Tuning the minimum direct gap of MoSe2 (P6_3/mmc) by number of layers

At what number of layers does the minimum direct gap of MoSe2 (P6_3/mmc) reach 1.57 eV, within 0.01 eV? Calculations with LDA in SIESTA were used to find out. Structures were relaxed with PBE+D3(BJ) first, and the properties were then calculated on those fixed structures with a different method. Bear in mind that we can only look at 1, 2, 3 and 5 layers, since those are the settings for which runs can be done here.

A first calculation at 2 layers yields 1.52 eV. The value is below the target. With only one point the direction is not yet known, so we tried 3 layers next and got 1.50 eV.

That moved away from the target. Going the other way, to 1 layer, gives 1.57 eV. The search is finished: the result lies within the tolerance, reached in three runs.

The following table gathers the runs described above, listed in the sequence in which they were made.

```
layers  minimum direct gap (eV)
2                          1.52
3                          1.50
1                          1.57
```